Question: at which biaxial strain in the (110) plane does the band gap of MgZnO2 (P4/mmm) reach 3.20 eV, within 0.01 eV? Calculations with G0W0@PBE in VASP are used to answer it. Before these calculations, all structures were relaxed using PBEsol. Runs are available only at 0, +0.8, +1.6 and +2.4 %.

The first run, at 0 %, gives 3.36 eV.

Run one was made at the end of the range and returned too high a value. That leaves settings on one side only. +1.6 % comes next and gives 3.20 eV. This lies within tolerance of the target of 3.20 eV, and the search ends after two runs.